There are 13 candidates, all of them crystals that contain tin. We want one with a band gap of 3.15 eV, accurate to 0.10 eV. The calculations use PBEsol, run in CP2K. Before these calculations, all structures had been relaxed with r2SCAN. The mean atomic mass of each candidate is already known. It is listed below.

<table>
<tr><th>candidate</th><th>mean atomic mass (u)</th></tr>
<tr><td>GeSn3O8 (Pmmm)</td><td>46.40</td></tr>
<tr><td>ZrSnPb2O6 (P4/mmm)</td><td>72.03</td></tr>
<tr><td>YPtSn (half-Heusler)</td><td>134.23</td></tr>
<tr><td>Zr2GeSnO8 (I-4)</td><td>41.81</td></tr>
<tr><td>Ca2TiSnO6 (Fm-3m)</td><td>34.27</td></tr>
<tr><td>ZnSnAsP (I2_12_12_1)</td><td>72.50</td></tr>
<tr><td>BaHfSn2O7 (Imma)</td><td>60.48</td></tr>
<tr><td>Y4Pt4GeSn3 (P-43m)</td><td>130.39</td></tr>
<tr><td>Ag7Au2Sn3 (Amm2)</td><td>125.43</td></tr>
<tr><td>MoSnO4 (I4_1md)</td><td>46.44</td></tr>
<tr><td>BaZrTiSnO6 (P4mm)</td><td>49.11</td></tr>
<tr><td>BaSn2PbO6 (Amm2)</td><td>67.79</td></tr>
<tr><td>NaScSn2O6 (P4/mmm)</td><td>40.14</td></tr>
</table>

For crystals that contain tin, earlier results link the mean atomic mass to the band gap. A higher mean atomic mass mostly comes with a smaller band gap. The search follows this trend. The first candidate is MoSnO4. Its band gap comes out as 0.00 eV. That value is too low. A lower mean atomic mass should help, so we try Ca2TiSnO6 (34.27 u). The result is 3.11 eV. This lies within the tolerance. The search therefore stops at this crystal.